Target: a formation energy of -0.505 eV/atom ± 0.008 eV/atom for Ga5SbP4 (Imm2). Setting varied: share of Ga replaced by Al. Method: PBE in VASP 6.6.1. Runs are available only at 0, 20, 60, 80 and 100 %.

We begin at 80 % and obtain -0.457 eV/atom. Since the result lies above the target and the direction of change is not yet known, a second run follows at 100 %: -0.500 eV/atom. The search is complete after two runs, since this value is within the tolerance.